Finding the biaxial strain in the (0001) plane that gives ScGaN2 (R-3m) its target mean nearest-neighbour distance

For ScGaN2 (R-3m), we are looking for the biaxial strain in the (0001) plane that gives a mean nearest-neighbour distance of 2.1676 Å within 0.0009 Å. Each run is a PBEsol calculation in Quantum ESPRESSO. The available settings are -0.5, 0, +0.5 and +1 %, and nothing in between can be run.

The first run, at 0 %, gives 2.1616 Å.

So far the result is too low. Since stretching a crystal usually moves its atoms apart, we moved to +1 % next, and that gave 2.1738 Å.

Following a straight line through the last two runs, the target should be near +0.49 %. At +0.5 %, the nearest setting available, we get 2.1677 Å.

This meets the target of 2.1676 Å within the tolerance, and the search is finished.

Below is the complete list of runs, kept in the order they were made.

```
strain (%)  mean nearest-neighbour distance (Å)
0                                        2.1616
1                                        2.1738
0.5                                      2.1677
```